The goal is a mean nearest-neighbour distance of 2.1048 Å, within 0.0200 Å, and the candidates are 12 crystals that contain iron. Calculations with SevenNet-0 in SevenNet are done for one candidate at a time. Below is a table of the candidates and their known mean atomic mass.

```
candidate             mean atomic mass (u)
AlGaFe2F10 (C2/m)                     28.5
FeCo (R-3m)                           57.4
Ca2NbFeO6 (P4/mmm)                    32.5
FeCo2Ni (P3m1)                        58.1
Fe2Co2Ni (C2/m)                       57.6
CrFe (CsCl type)                      53.9
TiFe (CsCl type)                      51.9
FeTe2 (Pnnm)                         103.7
Fe2Ni (antifluorite)                  56.8
FeNi9Pt2 (Cmmm)                       81.2
Fe2CoNi (Pmmm)                        57.3
Ca2VFeO6 (P4/mmm)                     28.3
```

Since earlier results for crystals that contain iron mostly pair a higher mean atomic mass with a larger mean nearest-neighbour distance, the mean atomic mass of each candidate serves as a guide to its mean nearest-neighbour distance. Starting with Fe2CoNi, the calculated mean nearest-neighbour distance is 2.5149 Å. Since the value is too high, the next choice is Ca2VFeO6, with a lower mean atomic mass of 28.3 u. The result is 2.0399 Å. A linear estimate puts the target at a mean atomic mass of about 32.3 u. Of the remaining crystals, Ca2NbFeO6 comes closest with 32.5 u, and its calculation gives 2.1069 Å. This crystal meets the requirement, and the search ends here.